At which share of Bi replaced by As does BaMg2Bi2 (P-3m1) attain a longitudinal speed of sound of 3.377 km/s within 0.080 km/s? I address this question with PET-OMAD-S in UPET 0.3.1. The settings available to me were 0, 25, 50, 75 and 100 %, and I have no results in between.

A first calculation at 50 % results in 3.762 km/s. The value lies above the target. With only one point I cannot tell the direction, so I try 75 % next and obtain 4.079 km/s. From a linear estimate based on the last two runs, I expect the target near 20 %. I run the closest available setting, 25 %, and obtain 3.379 km/s. The result agrees with 3.377 km/s within the tolerance, which concluded the search. In total I made three runs.